Adjusting pressure to reach a target band gap in LuScSi2O7 (C2)

For LuScSi2O7 (C2), the pressure is varied until the band gap comes to 6.023 eV within 0.010 eV, with each run calculated by mBJ in VASP. Before these calculations, all structures were relaxed with r2SCAN. The available settings are 0, 2, 4 and 8 GPa, and runs at settings in between are not possible.

A first run at 0 GPa comes out at 5.955 eV.
Too low at the extreme setting means the remaining settings are all on one side. The next run uses 4 GPa and returns 6.089 eV.
Next, 2 GPa is chosen as the setting nearest to 2.0 GPa, where a straight line through the last two runs meets the target. It gives 6.022 eV.
This lies within the tolerance, so the search ends here.